### Finding the biaxial strain in the (0001) plane that gives MgZnO2 (P3m1) a chosen maximum zone-centre phonon frequency without LO shift

For MgZnO2 (P3m1) we are looking for the biaxial strain in the (0001) plane that gives a maximum zone-centre phonon frequency without LO shift of 517.9 cm⁻¹, with a tolerance of 1.0 cm⁻¹. The calculations use PBEsol in VASP. The settings we can run are 0, +1, +2 and +3 %, and those are the only ones available to us.

The first run is at 0 %, and it gives 535.5 cm⁻¹.

Since the first run sat at one end of the range and its value was already too high, there is only one direction left to go. So we move to +2 %, which gives 518.3 cm⁻¹.

This result is close enough to the target of 517.9 cm⁻¹, which ends the search.